The task is to find, among 15 films with (110) faces, a crystal with an ionisation energy of 5.43 eV, to within 0.20 eV. Each candidate is calculated separately with PBE in Quantum ESPRESSO. We start from values found in earlier calculations. The following table gives the mean nearest-neighbour distance for each candidate.

| candidate | crystal structure | film | mean nearest-neighbour distance (Å) |
|---|---|---|---|
| ZnO(110) | zinc blende | 6.5 Å | 1.926 |
| SrTe(110) | rock salt | 7.1 Å | 3.303 |
| YScInN3(110) | I4mm | 4.7 Å | 2.225 |
| Cd2As2O7(110) | C2/m | 16.7 Å | 1.824 |
| CdF2(110) | fluorite | 3.9 Å | 2.255 |
| YScN2(110) | P4/mmm | 16.5 Å | 2.294 |
| Cs3K2Cl5(110) | P4/mmm | 5.7 Å | 3.316 |
| In2BiAs(110) | – | 10 Å, As at the surface | 2.777 |
| ScAlN2(110) | P4/mmm | 6.5 Å | 2.078 |
| V2Cd2O7(110) | C2/m | 11.1 Å | 1.817 |
| LiGaO2(110) | P4/mmm | 6.4 Å | 1.931 |
| Ga2O3(110) | C2/m | 9.0 Å | 1.858 |
| CsTlICl(110) | P4mm | 10.6 Å | 3.214 |
| In2PN(110) | – | 8 Å, N at the surface | 2.289 |
| Si5S8O2(110) | – | 10 Å, O at the surface | 1.981 |

In earlier results for films with (110) faces, crystals with a larger mean nearest-neighbour distance mostly show a lower ionisation energy. The choice of candidate follows this trend.

The first candidate is In2PN(110), which gives 4.84 eV.

Too low. To bring the value up, we move to a smaller mean nearest-neighbour distance. The next candidate is ScAlN2(110) with 2.078 Å, and it gives 3.64 eV.

With ScAlN2(110) we moved away from the target, not toward it. The mean nearest-neighbour distance is a guide, not a rule, so the search continues. We are below the target, so the next crystal should have a smaller mean nearest-neighbour distance. V2Cd2O7(110) fits, with 1.817 Å, and gives 7.22 eV.

A linear estimate from the last two results points to a mean nearest-neighbour distance of about 1.948 Å. Among the remaining crystals, LiGaO2(110) is closest at 1.931 Å, and it yields 5.58 eV.

That value is near enough to the target, and we stop here with this crystal.